For Al2Ga2AsP3 (Cm), the band gap depends on the strain along [001] under uniaxial stress. This search finds the strain along [001] under uniaxial stress that gives a band gap of 1.126 eV, within 0.009 eV. The calculations are done with PBE in ABINIT 10.8.3. The available settings are limited to 0, +0.5, +1 and +1.5 %.

Run one uses +1 %. It yields 1.143 eV. The value is too high. One run is not enough to know which way to go. A second run at +1.5 % provides this. It gives 1.096 eV. The search ends without a match. The settings +1 % and +1.5 % are adjacent, and their results bracket the target of 1.126 eV. Neither is close enough. The nearest result is 1.143 eV, from +1 %. Interpolating linearly between them gives about +1.18 %.